CO2 (P3_221): the pressure needed for a wanted volume per atom

The aim is to find the pressure at which CO2 (P3_221) has a volume per atom of 7.054 Å³, to within 0.020 Å³. I use SevenNet-l3i5+D3(BJ) in SevenNet. Runs are available at 0, 2.5, 5, 7.5 and 10 GPa and at no other settings.

At 7.5 GPa, the result is 7.168 Å³.

The value so far is too high. Since pressure lowers the volume per atom, I moved to 10 GPa, which gives 7.058 Å³.

It matches the target of 7.054 Å³ within the tolerance. Search complete.